We seek the share of Sn replaced by Hf that brings the band gap of SnO2 (rutile) to 2.43 eV. The tolerance is 0.09 eV. Calculations use PBEsol in ABINIT 10.8.3. Calculations are available only at 0, 25, 50, 75 and 100 %.

Run one uses 75 % and gives 2.67 eV.

The value lies above the target. A second run, at 25 %, gives 1.64 eV and shows the direction.

Runs at 25 % and 75 % bracket the target. We try 50 %, between them, and obtain 2.22 eV.

No setting meets the tolerance. The target of 2.43 eV lies between the results for 50 % and 75 %, two neighbouring settings. The closer one is 50 %, with 2.22 eV. A straight line between the two results reaches the target near 62 %.